# Finding a suitable ionisation energy among films that contain oxygen

We ask which of 8 films that contain oxygen has an ionisation energy of 7.61 eV, within 0.10 eV. The ionisation energy is calculated with r2SCAN+D3(BJ)-ATM in the unnamed plane-wave code, one candidate at a time. All calculations start from crystal structures that were first relaxed with r2SCAN.

Earlier calculations provide the band gap for all of the candidates, summarised in the table that follows.

| candidate | crystal structure | film | band gap (eV) |
|---|---|---|---|
| AlInCu2O4(10-10) | P-3m1 | 8.0 Å | 0.65 |
| ZrHf3O8(100) | Cmmm | 6.8 Å | 4.56 |
| MgZn4O5(110) | I4/mmm | 6.4 Å | 1.66 |
| LiNbO3(001) | C2/c | 14.7 Å | 3.19 |
| LaYO3(10-10) | R32 | 6.9 Å | 3.23 |
| ScIn2Cu3O6(010) | C2/m | 14.8 Å | 0.84 |
| LiNbO2(11-20) | P6_3/mmc | 7.2 Å | 0.55 |
| KNa2AsO4(100) | I-42m | 5.7 Å | 4.00 |

Within films that contain oxygen, earlier results link a larger band gap to a higher ionisation energy in most cases, which offers a guide for the search. We begin with LiNbO2(11-20), for which the calculation gives 3.03 eV. Being below the target, this result leads us to ZrHf3O8(100), which has a larger band gap of 4.56 eV. The calculation returns 7.74 eV. From a linear estimate based on the last two results, the target should lie at a band gap near 4.45 eV. The nearest remaining candidate, KNa2AsO4(100) at 4.00 eV, gives 6.20 eV. After three runs, the search closes without finding the crystal it was looking for. Judging from the results and the guiding rule, that crystal should have a band gap somewhere between 4.00 eV and 4.56 eV, yet no remaining candidate lies in this interval. The nearest value obtained was 7.74 eV, for ZrHf3O8(100).